### Strain along [001] under uniaxial stress and the mean nearest-neighbour distance of ZnGeAs2 (I-42d)

The target was a mean nearest-neighbour distance of 2.473 Å, within 0.001 Å, for ZnGeAs2 (I-42d), to be reached by choosing the strain along [001] under uniaxial stress. The calculations were done with PBE in VASP 6.6.1. The calculations could be set up only at the following settings: -3, -2, -1 and 0 %.

The starting point was 0 %, where the value came out as 2.482 Å. At this point the result was too high. It is known that stretching a crystal usually moves its atoms apart, so the search moved to -1 %. This gave 2.478 Å. From the last two runs, a linear estimate placed the target near -2.3 %. The closest setting that could be used was -2 %, where the value was 2.475 Å. The straight line through the two latest points met the target at about -2.7 %. At -3 %, the nearest available setting, the result was 2.473 Å. Since this lay within the tolerance, the search was complete.